The question is what strain along [001] under uniaxial stress brings the mean nearest-neighbour distance of Al3As2P (I-4m2) to 2.4444 Å, give or take 0.0008 Å. It is settled by PBE calculations in VASP 6.6.1. Runs are possible only at 0, +1.2, +2.4 and +3.6 %.

First run at +3.6 %: the result is 2.4508 Å.
So far the result is too high. It is known that stretching a crystal usually moves its atoms apart. The search therefore moves to +2.4 %, which gives 2.4465 Å.
That moved towards the target without reaching it, so the next run goes further, to +1.2 %. It gives 2.4426 Å.
The results for +1.2 % and +2.4 % lie on either side of 2.4444 Å. These are adjacent settings, so there is nothing left to try, and neither is within the tolerance. Of the two, +1.2 % comes closer with 2.4426 Å. Interpolating linearly gives about +1.8 % for the target.